At which strain along [001] under uniaxial stress does the density of Tl2BiSb (P4/mmm) come to 10.65 g/cm³, within 0.01 g/cm³? We determine this with PBEsol in VASP. Only the settings -2, -1, 0, +1 and +2 % are open to calculation.

The search begins at 0 %, where the result is 10.57 g/cm³.

The value so far is too low. Since stretching a crystal usually lowers its density, the next run moves to -1 %, which gives 10.60 g/cm³.

The last two runs, joined by a straight line, point to about -2.7 %. At -2 %, the nearest available setting, the result is 10.64 g/cm³.

With this value inside the tolerance, no further run is needed.